Setting the pressure to match a wanted mean nearest-neighbour distance for NaInB2C2 (P-3m1)

Goal of this workflow: a mean nearest-neighbour distance of 1.996 Å (within 0.001 Å) for NaInB2C2 (P-3m1), reached by adjusting the pressure. Each run is a PET-OMat-S calculation in UPET 0.3.1. You can choose from 0, 1.5, 3 and 6 GPa. Other settings cannot be run.

We start at 0 GPa and get 2.006 Å. So far the value is too high, and pressure usually brings the atoms closer together. That points to 1.5 GPa as the next setting, and it gives 2.001 Å. The last two results, joined by a straight line, point to about 3.0 GPa. Running at the nearest available setting, 3 GPa, gives 1.996 Å. Since the value is within the tolerance, the workflow stops at this point.